Finding the biaxial strain in the (001) plane that gives TaNb7C8 (P2/m) the wanted mean nearest-neighbour distance

We want to find the biaxial strain in the (001) plane at which TaNb7C8 (P2/m) has a mean nearest-neighbour distance of 2.2295 Å, within 0.0010 Å. The runs are done with PBEsol in VASP. Keep in mind that calculations are available only at -1, 0, +1 and +2 %, so the answer has to be one of these settings.

We start at 0 % and obtain 2.2199 Å. So far the result is too low. Recall that stretching a crystal usually moves its atoms apart. Following that, we try +1 % next and obtain 2.2293 Å. That is close enough to the target of 2.2295 Å, and the search ends after two runs.